Search for a target density among crystals of space group Pmma

The aim was to find which of 15 crystals of space group Pmma has a density of 5.96 g/cm³, within 0.20 g/cm³. Candidates were calculated one after another using PBE in SIESTA. The table below gives the known mean atomic mass for each candidate.

<table>
<tr><th>candidate</th><th>mean atomic mass (u)</th></tr>
<tr><td>RuWO5</td><td>52</td></tr>
<tr><td>WMoO5</td><td>51</td></tr>
<tr><td>ZrHfO4</td><td>56</td></tr>
<tr><td>TaNbSi4</td><td>64</td></tr>
<tr><td>SiGe</td><td>50</td></tr>
<tr><td>TaWSi4</td><td>80</td></tr>
<tr><td>ZrHfN2</td><td>74</td></tr>
<tr><td>AuTe2I</td><td>145</td></tr>
<tr><td>ZnCdPbO4</td><td>64</td></tr>
<tr><td>TiTaSi4</td><td>57</td></tr>
<tr><td>ZnCdGeO4</td><td>45</td></tr>
<tr><td>PtMo</td><td>146</td></tr>
<tr><td>InCu3O2</td><td>56</td></tr>
<tr><td>SiSn</td><td>73</td></tr>
<tr><td>ZrTiO4</td><td>34</td></tr>
</table>

The search is guided by a trend seen in earlier results for crystals of space group Pmma. In these, a higher mean atomic mass is mostly accompanied by a higher density. We started with ZrHfN2, which gave 10.29 g/cm³. The value was too high. The next candidate, ZrTiO4, has a lower mean atomic mass of 34 u, and it gave 4.27 g/cm³. A linear estimate based on the last two results points to a mean atomic mass of about 45 u. The next candidate was therefore ZnCdGeO4, at 45 u, which gave 6.04 g/cm³. It is therefore the crystal that was looked for. The search required three runs.